## Minimum direct gap screening across crystals of space group R3

Calculations with PBEsol in the unnamed code, done one candidate at a time, were used to find which of 13 crystals of space group R3 has a minimum direct gap of 1.8 eV, within 0.2 eV.

The table lists the mean nearest-neighbour distance for each candidate, from previous calculations.

| candidate | mean nearest-neighbour distance (Å) |
|---|---|
| Cd2SiGeO6 | 1.894 |
| Li2BiAsO6 | 1.922 |
| Ga7As6P | 2.417 |
| ZnCdGe2O6 | 1.930 |
| YAl3O6 | 1.906 |
| ScAlBi2O6 | 2.032 |
| Y3AlO6 | 2.031 |
| Si13Sn | 2.362 |
| InNi2AsO6 | 1.926 |
| MgHfAl2O6 | 1.908 |
| LaAl2GaO6 | 1.958 |
| Ru4Si3Ge | 2.395 |
| ScGaO3 | 1.977 |

For crystals of space group R3, previous results show a trend: larger mean nearest-neighbour distance, mostly smaller minimum direct gap. The choice of candidates follows it.

First candidate: LaAl2GaO6, with a minimum direct gap of 4.0 eV.

Above target, so the next candidate has a larger mean nearest-neighbour distance: Si13Sn at 2.362 Å. It gives 1.3 eV.

Too low, so next a crystal with a smaller mean nearest-neighbour distance: ScAlBi2O6 (2.032 Å), which gives 1.8 eV.

This crystal meets the target within the tolerance. Total: three runs.